## Which biaxial strain in the (001) plane gives ZrMo2 (cubic Laves) the volume per atom we want

Take ZrMo2 (cubic Laves). Which biaxial strain in the (001) plane gives it a volume per atom of 18.033 Å³, to within 0.020 Å³? We'll find out by running PBEsol in the unnamed plane-wave code. The choices are -0.8, 0, +0.8 and +1.6 %. Those are the only settings we can run.

The first run is at 0 %, and it gives 17.791 Å³. So far the value is too low. We know that stretching a crystal usually gives it more volume. So the next setting is +1.6 %. It gives 18.020 Å³. That is within the tolerance. We stop here.